The target is a mean nearest-neighbour distance of 2.0666 Å for Ti4CN (Cmmm), with a tolerance of 0.0020 Å. The setting varied is thickness of a film with (100) faces, and each point is calculated with PBE in VASP 6.6.1. Runs are restricted to 3.5, 7.1, 10.6 and 14.1 Å, with no intermediate settings possible.

Starting from 14.1 Å gives 2.0806 Å. Too high a value from the first run, made at the outermost setting, leaves one side to search. Running 7.1 Å next yields 2.0661 Å. This meets the target within the tolerance, which ends the search.